## Finding the pressure at which InAlN2 (P3m1) reaches a chosen volume per atom

For InAlN2 (P3m1), we look for the pressure that brings the volume per atom to 13.068 Å³, allowing a tolerance of 0.030 Å³. Each run is a calculation with PET-OMat-S in UPET 0.3.1. The calculations are limited to a fixed set of settings, namely 0, 1.5, 3, 4.5 and 6 GPa, and no values in between are available.

Starting at 1.5 GPa, we find 13.118 Å³. The value so far is too high. Since pressure lowers the volume per atom, the next setting should lie on the side this indicates, and so we take 3 GPa, which gives 12.993 Å³. Here the search ends without a match. The settings 1.5 GPa and 3 GPa are neighbours, and the target of 13.068 Å³ falls between their results, but neither result lies within the tolerance. The closer of the two is 1.5 GPa, at 13.118 Å³. A straight line between the two results would reach the target at about 2.1 GPa.